### Finding the biaxial strain in the (100) plane that gives Pd5Pt3Ge8 (Pm) a target volume per atom

This section finds the biaxial strain in the (100) plane that gives Pd5Pt3Ge8 (Pm) a volume per atom of 16.566 Å³. The tolerance is 0.020 Å³. MACE-MPA-0 calculations in MACE are used. Calculations can be done at -0.5, 0, +0.5 and +1 % only.

The search begins at +0.5 %, which gives 16.688 Å³. So far the value is too high. We know that stretching a crystal usually gives it more volume. The search therefore moves to −0.5 % and obtains 16.532 Å³.

Next is 0 %, which lies between −0.5 % and +0.5 %, where the target is bracketed. It gives 16.608 Å³. No available setting meets the target. The results for the neighbouring settings −0.5 % and 0 % bracket 16.566 Å³, but both lie outside the tolerance. −0.5 % comes closest, at 16.532 Å³. Between the two, a straight line gives about −0.28 %.